The aim here is to find the biaxial strain in the (0001) plane at which LaYAlGaO6 (R3) has an effective electron mass of 0.547 mₑ, to within 0.005 mₑ, using PBE in Quantum ESPRESSO. Runs are only possible at the following settings: -3, -1.5, 0, +1.5 and +3 %.

We start at 0 %, which gives 0.564 mₑ. This is too high, and a single run does not show which way to go, so a second run follows at +3 %. It gives 0.531 mₑ. A linear estimate through the two most recent results points to about +1.5 %. At +1.5 %, the nearest setting available, we get 0.544 mₑ. This is close enough to the target of 0.547 mₑ, within the tolerance, and the search ends after three runs.